Goal: find among 9 crystals that contain potassium a crystal whose effective electron mass is 0.56 mₑ, within 0.02 mₑ. Each candidate was calculated separately with rSCAN in Quantum ESPRESSO. Structure relaxation had been done in advance, with PBEsol.

Each candidate's band gap had been calculated earlier. These values are given below.

```
candidate         structure  band gap (eV)
K2PdBr4              P4/mmm           1.38
K2PdCl4              P4/mmm           1.73
K2PdBrCl3              Amm2           1.59
RbKNiF6               F-43m           2.12
KLiTa2O6                R32           2.67
KI                CsCl type           4.05
K2PdBr3Cl              Amm2           1.43
KZnF3      cubic perovskite           4.83
Cs2KLiCl4              P4mm           4.39
```

Earlier results for crystals that contain potassium showed that those with a larger band gap mostly have a smaller effective electron mass. This guided the choice of candidates. We started with KZnF3, which gave 0.46 mₑ. Too low. The next candidate, Cs2KLiCl4, had a smaller band gap of 4.39 eV and came out at 0.55 mₑ. This was the crystal we were looking for, so the search ended after two runs.